The question here is the biaxial strain in the (001) plane at which TiH2 (I4/mmm) attains a density of states near the Fermi level of 0.35 states/eV per atom, within 0.01 states/eV per atom, and it is answered by calculations with LDA in FLEUR. Prior to the calculations, r2SCAN was used to relax the crystal structures. Runs could be performed at -1.6, -0.8, 0, +0.8 and +1.6 % and at no other settings.

The search begins at 0 %, which gives 0.40 states/eV per atom.

A second run at +0.8 % is needed, because the value is too high and one run does not reveal which way to move. It gives 0.36 states/eV per atom.

That result is within the tolerance, and no further runs were needed.